Screening crystals with the rock-salt structure for a target electronic permittivity

The aim of this numerical experiment is to find, among 11 crystals with the rock-salt structure, one whose electronic permittivity is 7.9 within 0.1. The electronic permittivity is calculated with PBE+D3(BJ) in Quantum ESPRESSO 7.5, one candidate at a time.

Values of the band gap from earlier calculations are available for all candidates and are listed below.

| candidate | band gap (eV) |
|---|---|
| AgI | 0.547 |
| CsBr | 4.399 |
| MgO | 4.793 |
| NaCl | 5.219 |
| NaI | 3.779 |
| NaF | 6.256 |
| KCl | 5.272 |
| NaH | 3.876 |
| MgS | 2.852 |
| CsCl | 4.975 |
| CsF | 5.427 |

For crystals with the rock-salt structure, earlier results indicate that a larger band gap mostly comes with a lower electronic permittivity, so the next candidate is picked accordingly. We begin with KCl, and the calculation gives 2.3. Since the result lies below the target, we turn to a crystal with a smaller band gap, namely AgI at 0.547 eV. It gives 7.8. This lies within the tolerance around the target of 7.9, so this crystal is the one sought, found after two runs.